### The strain along [001] under uniaxial stress that gives Si4Ge5Sn (I-4m2) a chosen mean nearest-neighbour distance

The target is a mean nearest-neighbour distance of 2.4311 Å for Si4Ge5Sn (I-4m2), within 0.0004 Å. The setting to vary is strain along [001] under uniaxial stress. Each run uses PET-OMAD-S in UPET 0.3.1. The settings at which a calculation may be performed are restricted to -1, 0, +1 and +2 %.

A first calculation at 0 % gives 2.4282 Å. So far the result was too low. It is known that stretching a crystal usually moves its atoms apart. That pointed to +2 % as the next setting. The run gave 2.4341 Å. Draw a straight line through the last two results. It meets the target near +1.0 %. The closest setting is +1 %, which gives 2.4309 Å. The value is close enough to the target. No further runs are needed.